## Searching among films with (11-20) faces for a given ionisation energy

Which of 10 films with (11-20) faces has an ionisation energy of 5.346 eV, to within 0.040 eV? To answer this, the ionisation energy is calculated for one candidate at a time, with HSE06 in VASP. The crystal structures had been relaxed beforehand with another method, PBEsol.

For each candidate, the band gap is already known from previous calculations. These values are collected below.

| candidate | crystal structure | film | band gap (eV) |
|---|---|---|---|
| NaInSe2(11-20) | R-3m | 7.9 Å | 2.77 |
| InAs(11-20) | wurtzite | 12.9 Å | 1.37 |
| HgTe(11-20) | wurtzite | 9.2 Å | 1.47 |
| ScAlN2(11-20) | – | 8 Å, Al at the surface | 1.74 |
| Al3Sb2As(11-20) | P3m1 | 6.4 Å | 0.60 |
| Pb2TeSe(11-20) | R-3m | 8.9 Å | 1.42 |
| Si(11-20) | P6_3/mmc | 7.6 Å, H-capped | 2.38 |
| Zn2TeS(11-20) | P3m1 | 8.1 Å | 2.97 |
| Al2AsP(11-20) | P3m1 | 5.9 Å | 1.76 |
| AlGaSbP(11-20) | P3m1 | 16.4 Å | 1.10 |

Within films with (11-20) faces, earlier calculations suggest that a larger band gap usually comes with a higher ionisation energy. That tendency guides which candidate is tried next.

1. The search begins with HgTe(11-20), for which the calculation gives 5.457 eV.
2. The result is above the target. We therefore move to a smaller band gap and take InAs(11-20) (1.37 eV), which gives 5.344 eV.

That matches the target, 5.346 eV, and the search ends here.